The strain along [0001] under uniaxial stress at which LaScO3 (P6_3/mmc) reaches a target maximum zone-centre phonon frequency without LO shift

Calculations with PBEsol in VASP 6.6.1 were used to find the strain along [0001] under uniaxial stress at which LaScO3 (P6_3/mmc) has a maximum zone-centre phonon frequency without LO shift of 670.66 cm⁻¹, within 2.00 cm⁻¹. Runs can be performed at 0, +1, +2 and +3 %, and at no other setting.

At +3 %, the first calculation gave 651.07 cm⁻¹.

At the end of the range, the first run fell short of the target. This leaves only settings on one side as candidates. We therefore turn to +2 %. It gives 662.99 cm⁻¹.

Drawing a straight line through the last two results gives about +1.4 % for the target. The closest setting available, +1 %, gave 674.80 cm⁻¹.

No available setting meets the tolerance. The results for +1 % and +2 %, two adjacent settings, lie on either side of 670.66 cm⁻¹. The better of these is +1 %, giving 674.80 cm⁻¹. Interpolating linearly between them, the target would be reached at about +1.4 %.